### Searching sulfur-doped crystals for a chosen change in volume per atom

The target is a change in volume per atom of -1.27 %, within 0.30 %. The candidates are 11 sulfur-doped crystals. One candidate at a time is calculated with r2SCAN in the unnamed plane-wave code. The table below lists one value per candidate. That value is the distance to the site's neighbours, taken from earlier calculations.

| candidate | crystal structure | defect | mean distance to neighbours (Å) |
|---|---|---|---|
| YSc2InN4 | I-4m2 | S-doped, cell of 32 atoms | 2.503 |
| KHF2 | I4/mcm | S-doped, cell of 32 atoms | 1.585 |
| GaAlAs2 | Pmn2_1 | S-doped, cell of 32 atoms | 2.466 |
| Ta2O5 | Cmmm | S-doped, cell of 42 atoms | 2.389 |
| HgSe | zinc blende | S-doped, cell of 54 atoms | 2.587 |
| Ca3TiBi2C | P-6m2 | S-doped, cell of 28 atoms | 3.351 |
| MgSnAsP | I2_12_12_1 | S-doped, cell of 32 atoms | 2.591 |
| TiAl2O5 | Cmcm | S-doped, cell of 48 atoms | 2.249 |
| CdSiAs2 | I-42d | S-doped, cell of 32 atoms | 2.526 |
| MgWO4 | P2/c | S-doped, cell of 24 atoms | 2.167 |
| Cu3AsSe4 | I-42m | S-doped, cell of 32 atoms | 2.279 |

Among sulfur-doped crystals, a larger distance to the site's neighbours mostly goes with a smaller change in volume per atom. This rule comes from earlier results. It is used to pick the next candidate.

First, S-doped MgWO4 is calculated. It gives 8.75 %. The value is too high. The search moves to a larger distance to the site's neighbours. For S-doped Ca3TiBi2C, with 3.351 Å, the result is -1.18 %. This crystal meets the target of -1.27 %. The search ends here.